## Search over pressure for a specified lattice parameter b of CoPtW2 (Pmm2)

At what pressure does CoPtW2 (Pmm2) have a lattice parameter b of 4.3683 Å, within 0.0020 Å? This is determined by calculation, using optB86b-vdW in VASP. For this study, calculations are possible at 0, 2, 4 and 8 GPa and at no other setting.

We began at 0 GPa, which gives 4.3765 Å. The value so far is too high. Since pressure usually shortens the lattice parameters, the next setting is 4 GPa, on the side this indicates. It gives 4.3589 Å. A straight line through the last two runs suggests 1.9 GPa. The nearest setting that can be used is 2 GPa, giving 4.3675 Å. This meets the target of 4.3683 Å within tolerance. The search is complete after three runs.